Screening crystals that contain gallium for a chosen minimum direct gap

The task is to find, among 11 crystals that contain gallium, a crystal with a minimum direct gap of 0.666 eV, give or take 0.040 eV. We compute the candidates one by one with optB88-vdW in SIESTA.

The table lists the volume per atom of each candidate from earlier calculations.

```
candidate   structure  volume per atom (Å³)
Zn2GaCuTe4      I-42m                 28.76
AlGa2P3          P3m1                 21.33
GaAs3N4          P3m1                 16.30
AlGa2As3         P3m1                 24.10
AlGa2AsP2        P3m1                 22.24
GaBAsP            R3m                 17.78
AlGa2As3       P6_3mc                 24.10
GaB2As3          P3m1                 17.46
GaInP2           P3m1                 24.07
AlGa2N3          P3m1                 11.49
Ga3InSeS3        P3m1                 24.62
```

Among crystals that contain gallium, volume per atom and minimum direct gap mostly move in opposite directions: a larger volume per atom tends to mean a smaller minimum direct gap. This guides our choice.

1. First candidate: GaB2As3, with 0.551 eV.
2. Below target. GaAs3N4 has a smaller volume per atom, 16.30 Å³, and gives 0.694 eV.

GaAs3N4 gives 0.694 eV, close enough to 0.666 eV. Total: two runs.